### Finding the strain along [100] under uniaxial stress at which KNbO3 (P4mm) reaches a target minimum direct gap

The minimum direct gap of KNbO3 (P4mm) should come to 2.253 eV, within 0.010 eV. Calculations in VASP with PBE show at which strain along [100] under uniaxial stress this happens. These calculations use structures relaxed earlier with PBEsol. Runs are possible only at -1, 0, +1 and +2 %.

Starting at 0 %, the calculation returns 2.331 eV. The value is too high. To learn which way it moves, we run at +2 % as well and obtain 2.233 eV. The runs at 0 % and +2 % enclose the target. Between them lies +1 %, which gives 2.284 eV. The search ends without a match. The target of 2.253 eV lies between the results for +1 % and +2 %, two neighbouring settings, yet both miss by more than the tolerance. +2 % comes closest and gives 2.233 eV. Linear interpolation puts the target at about +1.6 %.